Among 11 crystals that contain antimony, the one with a band gap of 4.114 eV, within 0.100 eV, was sought. The band gap was calculated for one candidate at a time with PBE0@PBE in GPAW. Before the present calculations, all structures had been relaxed using r2SCAN. The mean atomic mass of each candidate is already known and is listed below.

| candidate | structure | mean atomic mass (u) |
|---|---|---|
| Al2SbP | R3m | 51.67 |
| Al2In3Sb5 | Imm2 | 100.72 |
| K2TaSbO6 | P4/mmm | 47.69 |
| K3SbS4 | I-43m | 45.91 |
| NaSbF6 | Fm-3m | 32.34 |
| Al4GaSb5 | Imm2 | 78.65 |
| Bi5Sb3Te12 | Pm | 147.07 |
| K6NbSbSe8 | R3 | 67.56 |
| Ca4BiSbO | Cmcm | 72.44 |
| Ga3SbAs2 | Cm | 80.13 |
| Bi5Sb3S12 | Pm | 89.74 |

For crystals that contain antimony, earlier results indicate that the band gap is mostly smaller where the mean atomic mass is higher. This was taken into account when the candidates were chosen.

The first candidate is Al4GaSb5, whose band gap was calculated as 2.118 eV. Too low a result led to the choice of a crystal with a lower mean atomic mass, namely K2TaSbO6 (47.69 u), which yielded 3.097 eV. This result is too low, so a candidate with a lower mean atomic mass was taken next: NaSbF6, with a mean atomic mass of 32.34 u. It gave 8.501 eV. According to a linear estimate, a mean atomic mass of about 44.80 u is required. The nearest candidate left is K3SbS4, at 45.91 u, which gave 4.054 eV. This crystal is thus the one that was looked for, and no further candidates were calculated.